Using VASP with optB86b-vdW, we calculate the density of states near the Fermi level of one candidate at a time until one of the 11 crystals that contain oxygen comes within 0.010 states/eV per atom of 0.285 states/eV per atom. The structures used here had already been relaxed with another method, PBEsol.

We do know one thing in advance: the mean atomic mass of each candidate, listed below.

| candidate | mean atomic mass (u) |
|---|---|
| RbScRu2O6 (I-42m) | 42.9 |
| LaFeO3 (cubic perovskite) | 48.6 |
| Y2MnCoO6 (P-6m2) | 38.8 |
| NbSn2SbO6 (Pmm2) | 54.8 |
| Sr2NbRuO6 (I4/m) | 46.5 |
| SrTaZnO4 (I4mm) | 56.8 |
| KScRu2O6 (I-42m) | 38.2 |
| CuO (P4_2/mmc) | 39.8 |
| AgAuO2 (Cmcm) | 84.2 |
| NbVO4 (P-4m2) | 34.6 |
| Sr2NbSbO6 (Pmm2) | 48.6 |

The search is guided by a trend seen in earlier results for crystals that contain oxygen, where a higher mean atomic mass mostly goes with a lower density of states near the Fermi level.

The search starts at Sr2NbRuO6, and the density of states near the Fermi level we obtain is 0.345 states/eV per atom. Too high. We therefore choose Sr2NbSbO6, with a higher mean atomic mass of 48.6 u, and obtain 0.289 states/eV per atom. That is within the tolerance, so this crystal is the one we wanted.